**Matching a target density within a set of crystals of space group Pm that contain nitrogen**

Out of 12 crystals of space group Pm that contain nitrogen, which one has a density of 5.2 g/cm³, to within 0.2 g/cm³? I calculated the candidates one by one with PBE in CP2K 2026.2.

The mean atomic mass is already known for every candidate, as listed below.

\begin{tabular}{lr}
\hline
candidate & mean atomic mass (u) \\
\hline
ZnAl2SnN4 & 36.76 \\
AlGaIn2N4 & 47.80 \\
Sc2AlGaN4 & 30.33 \\
NbMoCN & 53.72 \\
K2PH4N & 15.90 \\
AlIn5Sb3N3 & 84.03 \\
ZrHf3Nb2C3N3 & 74.21 \\
Ge2SiN4 & 32.77 \\
Ge2SnN4 & 45.71 \\
ScGa3In4N8 & 51.59 \\
Hf3Si3N8 & 52.27 \\
TaNb2CN2 & 67.80 \\
\hline
\end{tabular}

Earlier results for crystals of space group Pm that contain nitrogen suggest that a higher mean atomic mass usually goes with a higher density, and we use that to guide the choice.

Starting with TaNb2CN2, the calculated density is 9.5 g/cm³. This is too high. Going to a lower mean atomic mass leads to Ge2SiN4, at 32.77 u, which gives 4.5 g/cm³. Drawing a straight line through the last two points, the target corresponds to a mean atomic mass near 37.67 u. The nearest remaining crystal is ZnAl2SnN4 (36.76 u), which gives 4.9 g/cm³. Too low, so the next choice is Ge2SnN4, whose mean atomic mass is higher at 45.71 u. The result is 5.3 g/cm³. So this is the one, and the search ends after four runs.